Dependence of the change in volume per atom of Li2InSn (Heusler) on the pressure

At what pressure does the change in volume per atom of Li2InSn (Heusler) come to −4.674 %, within 0.500 %? To find out, calculations were run with r2SCAN in VASP. Calculations are available only at the settings 2, 4, 6 and 8 GPa.

The initial run is made at 6 GPa and gives −10.896 %.

The value is below the target, and one result alone does not indicate the direction to go. A second run at 4 GPa gives −8.089 %.

A straight line through the last two runs reaches the target at about 1.6 GPa. The nearest available setting is 2 GPa, which gives −4.360 %.

The result falls within the tolerance, which ends the search after three runs.

The complete sequence of runs is shown in the table that follows, from first to last.

| pressure (GPa) | change in volume (%) |
|---|---|
| 6 | −10.896 |
| 4 | −8.089 |
| 2 | −4.360 |